Finding a crystal with a given density of states near the Fermi level among crystals of the Cu3Au type

Among 9 crystals of the Cu3Au type, one with a density of states near the Fermi level of 0.866 states/eV per atom, within 0.060 states/eV per atom, was to be found. Candidates were calculated one at a time with PBEsol in SIESTA.

Listed below is the volume per atom of each candidate, taken from earlier calculations.

```
candidate  volume per atom (Å³)
Pd3Pt                     14.54
LiAl3                     16.09
TiRh3                     13.77
InNi3                     12.61
TaAg3                     17.09
TiZn3                     14.17
LuIn3                     23.20
TiAl3                     15.48
InAu3                     18.12
```

Earlier results for crystals of the Cu3Au type show that those with a larger volume per atom mostly have a lower density of states near the Fermi level, and this was used to guide the choice of candidates. The first calculation was done for TiZn3 and gave a density of states near the Fermi level of 0.766 states/eV per atom. To bring the result up, TiRh3 was taken next, as its volume per atom of 13.77 Å³ is smaller. It gave 0.878 states/eV per atom. This crystal is therefore the one that was looked for, and the search was ended there.